## Screening sheets that contain calcium by ionisation energy

Among 12 sheets that contain calcium, we look for one with an ionisation energy of 8.16 eV, within 0.20 eV. The ionisation energy is calculated for one candidate at a time with PBE in GPAW.

The starting point is the band gap of each candidate, which earlier calculations have already supplied:

```
candidate     band gap (eV)
CaSnO2                  1.9
CaCdCl4                 4.1
CaMgCl4                 5.5
Sr3CaCd4Br16            3.2
Ca2ZnCl6                4.3
CaCdBr4                 3.3
CaZnCl4                 4.1
CaBr2                   5.0
BaCaBi2S4F2             0.9
CaHgCl4                 2.7
CaO                     2.5
CaBiS2F                 0.9
```

Earlier results for sheets that contain calcium show that those with a larger band gap mostly have a higher ionisation energy as well. This trend guides the choice among the candidates. For CaZnCl4, tried first, the ionisation energy is 7.94 eV. The result is below the target. Turning to a crystal with a larger band gap, we pick CaBr2 (5.0 eV) and get 7.61 eV. Against expectation, the result for CaBr2 is further from the target than before. The band gap is only part of the story, and the search proceeds. Since the value falls short, the search moves to CaMgCl4, whose band gap of 5.5 eV is larger. It gives 8.21 eV. The target of 8.16 eV has now been reached closely enough, and this crystal ends the search after three runs.